For ZnCdSe2 (Cm), the biaxial strain in the (001) plane is sought at which the mean nearest-neighbour distance comes to 2.478 Å, within 0.001 Å. Each run is a calculation with PBEsol in VASP. The set of settings at which calculations were possible is limited to -2.4, -1.6, -0.8 and 0 %.

The search begins at 0 %, where the value obtained is 2.493 Å.
Given that the present result is too high, and given that stretching a crystal usually moves its atoms apart, the appropriate next setting is -0.8 %. It gives 2.488 Å.
A linear estimate from the last two runs places the target near -2.40 %. The closest setting that can be used is -2.4 %, and there the value is 2.478 Å.
This lies within the tolerance around the target of 2.478 Å, and the search ends after three runs.